Biaxial strain in the (0001) plane needed for a target mean nearest-neighbour distance in AlIn3As3N (P3m1)

The question is which biaxial strain in the (0001) plane brings the mean nearest-neighbour distance of AlIn3As3N (P3m1) to 2.405 Å, within 0.001 Å. It is answered with TM in VASP 6.6.1. Values are available at -1.2, 0, +1.2 and +2.4 %. Other settings have no entries.

First run: at 0 %, 2.396 Å. Because stretching a crystal usually moves its atoms apart, a value that is too low calls for a move to +1.2 %. The run with +1.2 % gives 2.405 Å. The result is within the tolerance, so no further run is needed.